**Search for the biaxial strain in the (10-10) plane at which Na2BrCl (R-3m) reaches a set density**

The question is at which biaxial strain in the (10-10) plane the density of Na2BrCl (R-3m) reaches 2.758 g/cm³, within 0.007 g/cm³. I answer it with PBE+D3(BJ) calculations in SIESTA. My calculations are restricted to the settings -1, 0, +1 and +2 %, so I cannot evaluate any value in between.

At 0 %, the first calculation yields 2.810 g/cm³. The result so far is too high. Since stretching a crystal usually lowers its density, I move to +1 %, which gives 2.777 g/cm³.

Drawing a straight line through the last two runs puts the target at roughly +1.6 %. I take +2 %, the nearest available, and get 2.744 g/cm³. Result of the search: no setting qualifies. The target of 2.758 g/cm³ sits between the values from +1 % and +2 %, two neighbouring settings, and both miss the tolerance. The best I have is +2 %, at 2.744 g/cm³. A straight line through both results crosses 2.758 g/cm³ at about +1.6 %.